Tuning the in-plane stress of Ga3Sb2As (I-4m2) by biaxial strain in the (001) plane

The aim was to find the biaxial strain in the (001) plane at which Ga3Sb2As (I-4m2) has an in-plane stress of -1.6 GPa, to within 0.3 GPa, using PET-OMat-S+D3(BJ) calculations in UPET 0.3.1. Calculations are available only at -3, -1.5, +1.5 and +3 %, so the answer is limited to these settings.

The search began at -3 %, where the value is -2.8 GPa. The value so far is too low, and since more stretching needs more tensile stress, the next run moved to -1.5 %, which gave -1.4 GPa.

This lies within the tolerance around the target of -1.6 GPa, so the search ends after two runs. An interpolation between the runs puts the point of exactly -1.6 GPa near -1.71 %.